### Finding a crystal with a given minimum direct gap among crystals of space group Imm2

Which of 9 crystals of space group Imm2 has a minimum direct gap of 1.037 eV, within 0.080 eV? To answer this, the minimum direct gap of one candidate after another is calculated with PBE in Quantum ESPRESSO. The table below gives the formation energy of each candidate, taken from earlier calculations.

```
candidate  formation energy (eV/atom)
Zn3Cd4Se7                     -0.6399
Al6GaAs6P                     -0.4839
ScSbTeS2                      -0.6951
Be4CdSe4S                     -0.7567
ZrTiPb2O6                     -2.3643
CsTlClF2                      -1.9465
YScInN3                       -1.0677
Cu3I2Br                       -0.2568
MgCd2Te2S                     -0.6798
```

In earlier results for crystals of space group Imm2, candidates with a higher formation energy have mostly had a smaller minimum direct gap. This is used here to narrow the choice.

The search starts with CsTlClF2. Its calculated minimum direct gap is 2.773 eV. The result lies above the target, so the next choice is Al6GaAs6P, with a higher formation energy of -0.4839 eV/atom. This gives 1.430 eV. To bring the value down toward the target, we move to a higher formation energy with Cu3I2Br, whose formation energy is -0.2568 eV/atom. Its result is 0.838 eV. No untried candidate has a formation energy between -0.4839 eV/atom and -0.2568 eV/atom, which is the range that the results and the search rule point to. The nearest value found was 0.838 eV, for Cu3I2Br. For this reason the search is closed without a match.